Finding the share of Si replaced by Ge that gives SiO2 (P6_322) the wanted lattice parameter a

I looked for the share of Si replaced by Ge that brings the lattice parameter a of SiO2 (P6_322) to 5.1114 Å, within 0.0040 Å, using PBE in CP2K. The calculations can only be done at 0, 25, 50, 75 and 100 %. Any answer has to come from that set.

Starting at 75 %, the result is 5.1504 Å.

Too high. With only one point it isn't clear which way to move, so I tried 50 % next and got 5.1121 Å. That's within the tolerance, so the search is done.